At which biaxial strain in the (111) plane does the band gap of GaAl3As4 (P-43m) equal 1.622 eV, within 0.009 eV? G0W0@PBEsol calculations in VASP 6.6.1 are used to answer this. The geometries were taken from earlier relaxations with PBEsol. Runs are available at -2.25, -1.5, -0.75 and 0 % and at no intermediate or further settings.

The run at -1.5 % is the first and gives 1.734 eV.

Too high a value was obtained. With only one run the direction is unknown, so a second one is done at -0.75 %. It gives 1.792 eV.

The last step went in the wrong direction, so the next run is at -2.25 %, on the other side. It gives 1.620 eV.

The result is within the tolerance, which ends the search. In total, three runs were needed.

An interpolation between the runs gives about -2.237 % for exactly 1.622 eV.